A c-axis product of resistivity and mean free path of 12.8 ×10⁻¹⁶ Ω m², within 0.2 ×10⁻¹⁶ Ω m², is the target. The 8 candidates are crystals of space group P3m1 that contain iridium, and each is calculated individually with PBE in VASP. Earlier calculations provide the Fermi velocity of the candidates. The following table summarises them.

| candidate | mean Fermi velocity (×10⁵ m/s) |
|---|---|
| CuAgIrMo | 5.68 |
| CoCuAgIr | 3.38 |
| AlPtIr | 7.06 |
| Co2NiIr | 2.58 |
| CuAgIrRu | 4.49 |
| Co2AgIr | 3.33 |
| CuAgPtIr | 3.04 |
| NiIrRu | 3.60 |

For crystals of space group P3m1 that contain iridium, earlier results link Fermi velocity and c-axis product of resistivity and mean free path. Those with a higher Fermi velocity mostly have a larger c-axis product of resistivity and mean free path. This relation guides the choice. The first candidate is Co2AgIr. Its c-axis product of resistivity and mean free path comes out as 16.6 ×10⁻¹⁶ Ω m². Since the result lies above the target, a crystal with a lower Fermi velocity is taken next: Co2NiIr, at 2.58 ×10⁵ m/s, which gives 10.9 ×10⁻¹⁶ Ω m². Line through the last two results: Fermi velocity ≈ 2.83 ×10⁵ m/s. Nearest candidate left is CuAgPtIr at 3.04 ×10⁵ m/s. It gives 12.8 ×10⁻¹⁶ Ω m². The result meets the target of 12.8 ×10⁻¹⁶ Ω m² within the tolerance. This crystal is the one sought, and the search ends after three runs.